The biaxial strain in the (001) plane at which GaAs (zinc blende) reaches a set strain normal to the plane

This section looks for the biaxial strain in the (001) plane that gives GaAs (zinc blende) a strain normal to the plane of -1.69 %, within 0.20 %. All runs use GFN1-xTB in tblite 0.8.0. Calculations are available only at -1.5, -0.75, +0.75 and +1.5 %.

The first run is at -1.5 %. It gives 1.49 %. A result that is too high calls for a change of setting. The change is chosen because a crystal that is stretched in a plane usually gets thinner across it. +0.75 % is taken next. It yields -0.79 %. The last two runs define a straight line. It meets the target at about +1.64 %. The next run is at +1.5 %, the nearest available setting, and gives -1.56 %. The tolerance is met. The search took three runs in total.